Finding the share of Te replaced by As at which ZnCdHg2Te4 (Pmm2) reaches the wanted lattice parameter b

Using PBE in VASP, I looked for the share of Te replaced by As that brings the lattice parameter b of ZnCdHg2Te4 (Pmm2) to 9.24 Å, to within 0.01 Å. I should say that runs are possible at 0, 6.25, 12.5 and 25 % and at nothing in between.

I started at 6.25 %, which gave 9.18 Å. This is below the target, but a single run doesn't show which way to move. A second run at 25 % gave 9.10 Å. That step went the wrong way, so the next run was at 0 %, on the other side. It gave 9.24 Å. This result is close enough to 9.24 Å, so no further runs are needed. The search took three runs in total.